The target was a Young's modulus of 408 GPa for HfN (rock salt), with a tolerance of 2 GPa, and the setting to find was the share of Hf replaced by Zr. All runs used r2SCAN in VASP. Only the settings 0, 25, 50, 75 and 100 % were available for runs, so I could not check anything in between.

Starting at 25 %, I got 417 GPa.

The value was above the target, but a single run gave no direction, so I tried 75 % as well. That gave 402 GPa.

A straight line through the last two runs reached the target at about 55 %. The nearest available setting was 50 %, which gave 409 GPa.

That was within the tolerance of the target, so the search stopped there.

For reference, these were all the runs, in the order they were done:

```
share replaced (%),Young's modulus (GPa)
25,417
75,402
50,409
```